Among 9 crystals that contain aluminium, one with a band gap of 5.3 eV, within 0.2 eV, is sought. Candidates are calculated one at a time with r2SCAN0 in VASP 6.6.1. The calculations start from structures relaxed earlier with PBE.

The mean atomic mass of each candidate is already known and is listed below.

| candidate | mean atomic mass (u) |
|---|---|
| AlGaIn2As4 (Pmm2) | 78.25 |
| AlN (wurtzite) | 20.49 |
| YAlGaN3 (Cm) | 37.94 |
| GaAlSb2 (P3m1) | 85.06 |
| AlGaBiSb (Pmm2) | 106.86 |
| AlGaIn2Sb4 (Pmm2) | 101.67 |
| AlTlH4 (C2/c) | 39.23 |
| AlGaS3 (Cc) | 38.58 |
| YScAlBiO6 (R3) | 46.58 |

The choice is guided by earlier results for crystals that contain aluminium, in which the band gap is mostly smaller where the mean atomic mass is higher. The calculation for AlN, taken first, yields 6.6 eV. Since the result lies above the target, the next candidate should have a higher mean atomic mass. The choice is AlGaS3 (38.58 u), giving 4.2 eV. A linear estimate from the last two results places the target near a mean atomic mass of 30.29 u. The closest remaining candidate is YAlGaN3 (37.94 u), which gives 4.6 eV. No untried candidate has a mean atomic mass between 20.49 u and 37.94 u, the interval indicated by the results and by the rule guiding the search. The search therefore stops, with the 4.6 eV of YAlGaN3 as the nearest result.